Which of 10 crystals of space group C2 has a Debye temperature of 553.83 K, within 10.00 K? The Debye temperature is calculated for one candidate at a time. The calculations use PET-OMAD-S+D3(BJ) in UPET. For each candidate, the volume per atom has already been calculated. The values are collected below.

| candidate | volume per atom (Å³) |
|---|---|
| Zr3Si3N8 | 11.5 |
| MgZn5Al4N8 | 12.0 |
| In2Cu2SeS3 | 20.9 |
| Al3GaIn2Sb2As4 | 25.6 |
| Mg3Zn3Al4N8 | 10.8 |
| Zn2Cd2Te3Se | 28.3 |
| Al2In4B2Sb3As5 | 23.9 |
| Si2GeS6 | 20.4 |
| Al2Ga4P5N | 17.8 |
| Al3InAs2N2 | 16.2 |

Among crystals of space group C2, a larger volume per atom mostly goes with a lower Debye temperature. Earlier results show this. We use it to pick the next candidate.

1. The first calculation is for Al3GaIn2Sb2As4. It gives a Debye temperature of 257.81 K.
2. The result is below the target. A crystal with a smaller volume per atom is needed. MgZn5Al4N8 has a volume per atom of 12.0 Å³, and it gives 400.02 K.
3. The value falls short. So the search moves to a smaller volume per atom. Next is Mg3Zn3Al4N8, with 10.8 Å³. It yields 610.81 K.
4. The last two results define a straight line. That line meets the target at a volume per atom near 11.1 Å³. So Zr3Si3N8 is next, at 11.5 Å³. It yields 553.66 K.

The search ends here. This crystal is the one sought.